At what pressure does the lattice parameter a of PbSe (rock salt) come to 5.866 Å, to within 0.010 Å? I looked for it with PBEsol, run in Quantum ESPRESSO 7.5. Any run would have to use one of 0, 2, 4, 6 and 8 GPa.

I started at 4 GPa. That gives 5.963 Å.

Right now the value is too high. Since pressure usually shortens the lattice parameters, I moved to 8 GPa. The value there is 5.863 Å. This is close enough to 5.866 Å. The search ends after two runs.